For La2Al6AgAu (P4mm), we look for the strain along [010] under uniaxial stress that brings the transverse strain to 0.3 %, allowing a deviation of 0.1 %, and we do so by running PET-OMAD-S calculations in UPET. Here the choice is limited: a run can be performed at -2, -1, +1 and +2 %, and at no other setting.

Starting at −2 %, we obtain 0.6 %. So far the result is too high. Physics tells us that a crystal that is stretched in one direction usually shrinks across it, and following that hint we move to −1 %, where the value comes out at 0.3 %. This meets the target of 0.3 % within the tolerance, which brings the search to an end.